At which pressure does the minimum direct gap of Y3Si6N11 (P4bm) come to 3.23 eV, within 0.01 eV? This is answered by TPSS calculations carried out in VASP 6.6.1. All structures had been relaxed with r2SCAN before the values were calculated. Runs are restricted to 0, 3, 6, 9 and 12 GPa, and no other settings can be used.

The first run, at 0 GPa, gives 3.15 eV. A result below the target was obtained at the very first setting, which lay at one end of the range. Only one direction was therefore left open, and 3 GPa was run next, giving 3.17 eV.

Linear estimation from the last two runs gives about 12.0 GPa. The run is made at 12 GPa, the closest available, with the result 3.25 eV. A straight line through the last two runs reaches the target at about 9.8 GPa. The nearest available setting is 9 GPa, which gives 3.23 eV. The search ends at 9 GPa, where 3.23 eV is obtained, meeting the target of 3.23 eV after four runs.

A complete list of the runs, in chronological order, is given below.

```
pressure (GPa)  minimum direct gap (eV)
0                                  3.15
3                                  3.17
12                                 3.25
9                                  3.23
```